Solution: choosing among crystals that contain germanium by effective electron mass

Here the candidates are 12 crystals that contain germanium, and the target is an effective electron mass of 0.240 mₑ within 0.010 mₑ. We compute it with GLLB-SC in GPAW 26.7.0 for one crystal at a time. Keep in mind that the geometries come from a PBEsol relaxation carried out beforehand.

The band gap of every candidate is already known from previous calculations. The values are collected here:

```
candidate	structure	band gap (eV)
MgCdGe2P4	I-4	2.353
Hf2GeN4	Pm	2.782
Si3GeO8	P2/m	6.371
Hf3Ge3N8	P-6	3.196
Si4GeSn	C222_1	0.767
SiGe3O8	Immm	4.344
Zr2SiGe3N8	Cm	2.174
ZrSi4GeN8	Pm	4.540
ZrGeO4	P-4m2	2.836
MgGeN2	Pna2_1	4.708
CdGeP2	I-42d	1.646
Zr2Si3GeN8	R3m	2.367
```

In earlier work on crystals that contain germanium, crystals with a larger band gap mostly had a larger effective electron mass. We rely on this trend, within crystals that contain germanium, to pick the next candidate.

For Si3GeO8, the first crystal we calculate, the effective electron mass is 0.523 mₑ. That is too high, so the next candidate has a smaller band gap: Hf3Ge3N8, with 3.196 eV. It gives 0.348 mₑ. A linear estimate from the last two points suggests a band gap near 1.237 eV. The closest remaining candidate is CdGeP2, at 1.646 eV, which gives 0.103 mₑ. A straight line through the last two results puts the target at a band gap of about 2.513 eV. Of the crystals left, Zr2Si3GeN8 comes nearest (2.367 eV), and it gives 0.236 mₑ. The search ends here, since this is the crystal we wanted.